### Target mean nearest-neighbour distance in crystals that contain tungsten

The question is which of 12 crystals that contain tungsten has a mean nearest-neighbour distance of 2.494 Å, within 0.020 Å. The mean nearest-neighbour distance is calculated with PET-OMAD-S+D3(BJ) in UPET 0.3.1, one candidate after the other. For all candidates, the mean atomic mass is known in advance:

```
candidate  structure  mean atomic mass (u)
W2Se3S          P3m1                106.11
W4SeS7            Pm                 86.56
W3SeS5            Cm                 87.87
WMoSe2S2          Cm                 83.64
WTeSe           Pnma                130.14
WMoSe2S2          Pm                 83.64
Ba2CaWO6        I4/m                 59.46
WMoSe4          C2/m                 99.28
WTeS           P-3m1                114.50
MgWO4           P2/c                 45.36
WMoTeS3         P3m1                 83.93
WS2              R3m                 82.65
```

In earlier results for crystals that contain tungsten, the mean atomic mass and the mean nearest-neighbour distance mostly rise together. A higher mean atomic mass points to a larger mean nearest-neighbour distance. This guides the search. The first candidate is MgWO4. Its mean nearest-neighbour distance comes out as 1.875 Å. This is too low. So a crystal with a higher mean atomic mass is next: WTeS, with 114.50 u. It gives 2.502 Å. With 2.502 Å, WTeS meets the target of 2.494 Å. The search used two runs.